We look for a crystal among 15 crystals of three elements whose formation energy is −3.05 eV/atom, to within 0.10 eV/atom. Each candidate is calculated in turn, using SevenNet-l3i5 in SevenNet 0.13.0.

Below, the candidates are listed with their known mean atomic mass.

```
candidate          mean atomic mass (u)
InCu2Au (F-43m)                   109.7
Si2Te3S (C2)                       78.5
K2MgF4 (I4/mmm)                    25.5
Fe3Co10Pt (P3m1)                   68.0
In5BiSb4 (R3m)                    127.0
Ba2Sb2O5 (P2_1/c)                  66.5
WMoN2 (P4/mmm)                     77.0
LaNbO4 (P2/c)                      49.3
MgHf2O5 (Cmcm)                     57.7
Mn3Zn2Au (P-3m1)                   82.1
MnNi2Pt (Pmmm)                     91.9
HfGe2N4 (R3m)                      54.3
Fe2NiSn (F-43m)                    72.3
YGaO3 (P6_3cm)                     41.3
HfGeO4 (F-43m)                     52.5
```

Earlier results indicate a rule for crystals of three elements. Those with a higher mean atomic mass mostly show a higher formation energy. The search relies on this rule.

Candidate one is Fe3Co10Pt. Its calculated formation energy is 0.08 eV/atom.

The result exceeds the target. So we choose K2MgF4, whose mean atomic mass is lower at 25.5 u. Its result is −3.18 eV/atom.

The target is higher than this result. A candidate with a higher mean atomic mass is therefore chosen. LaNbO4, at 49.3 u, gives −3.09 eV/atom.

This crystal meets the requirement. The search ends after three runs.